At what biaxial strain in the (001) plane does the minimum optical phonon frequency of Pt2Si (I4/mmm) reach 158.3 cm⁻¹, within 2.0 cm⁻¹? This is determined by calculations with PBEsol in the unnamed plane-wave code. Only the settings -3, -1.5, 0, +1.5 and +3 % are available for runs.

At 0 %, the first calculation yields 136.6 cm⁻¹. The result falls short of the target. To find which way to go, a further run is made at -1.5 %, which gives 127.8 cm⁻¹. A straight line through the last two runs reaches the target at about +3.7 %. The nearest setting available is +3 %, which gives 157.7 cm⁻¹. The target is reached at +3 %, where the value is 157.7 cm⁻¹.

A summary of the runs, in the sequence in which they were made, is given below.

```
strain (%)  min. optical phonon at Γ (cm⁻¹)
0                                     136.6
-1.5                                  127.8
3                                     157.7
```